The task is to find the pressure at which W2Mo2Se5S3 (P3m1) has a lattice parameter c of 22.646 Å. A result within 0.050 Å counts. We use GFN1-xTB in tblite. We can only run the calculation at a fixed set of settings. These are 0, 2, 4, 6 and 8 GPa.

Run one, at 0 GPa, gives 23.682 Å. So far the value is too high. Since pressure usually shortens the lattice parameters, the search moves to 4 GPa. That run gives 23.008 Å.

Draw a straight line through the last two runs. It reaches the target at about 6.1 GPa. The nearest available setting is 6 GPa. It gives 22.811 Å. A linear estimate gives about 7.7 GPa. We pick 8 GPa, the closest available setting. The run gives 22.663 Å. That is within the tolerance, so the search ends.